## Which of the crystals of the Cu3Au type has the elastic constant C11 we want

Here is how I searched the 9 crystals of the Cu3Au type for one with an elastic constant C11 of 99.54 GPa, to within 6.00 GPa. Each elastic constant C11 was calculated separately with MACE-MPA-0 in MACE.

Earlier calculations give the mean nearest-neighbour distance for every candidate, and I have collected these in the following table.

```
candidate  mean nearest-neighbour distance (Å)
Fe3Si                                     2.52
ScGa3                                     2.92
Ti3Au                                     2.88
La3Mg                                     3.64
MnPd3                                     2.79
NbZn3                                     2.79
FePd3                                     2.76
TiNi3                                     2.55
YGa3                                      3.03
```

Among crystals of the Cu3Au type, a larger mean nearest-neighbour distance has mostly gone with a lower elastic constant C11 in earlier results, which helped decide which candidate to try.

I started with Ti3Au, whose elastic constant C11 came out at 142.82 GPa. To bring the value down, the next candidate needed a larger mean nearest-neighbour distance, so I took YGa3 (3.03 Å), which gave 107.31 GPa. Since the result was above the target, I moved to La3Mg, with a larger mean nearest-neighbour distance of 3.64 Å, and got 36.33 GPa. No match turned up. Based on the rule behind the search and on what we have so far, the mean nearest-neighbour distance of the crystal we are after ought to lie between 3.03 Å and 3.64 Å. The untried candidates all fall outside that range, so the search stops here, with YGa3 at 107.31 GPa as the closest result.